For CaTiO3 (I4/mcm), the biaxial strain in the (001) plane is changed until the density comes to 4.07 g/cm³, within 0.02 g/cm³. Method: r2SCAN. Program: VASP 6.6.1. Runs are available only at -4.5, -3, -1.5 and 0 %.

At −4.5 %, the first run gives 4.26 g/cm³. The value is too high, and stretching a crystal usually lowers its density. So −1.5 % comes next. It gives 4.10 g/cm³. The last step moved toward the target but stopped short. A run further on, at 0 %, gives 4.01 g/cm³. The search ends without a match. −1.5 % and 0 % are neighbours, and 4.07 g/cm³ falls between their results. Neither is close enough. Closest: −1.5 % at 4.10 g/cm³. Linear interpolation puts the target near −1.0 %.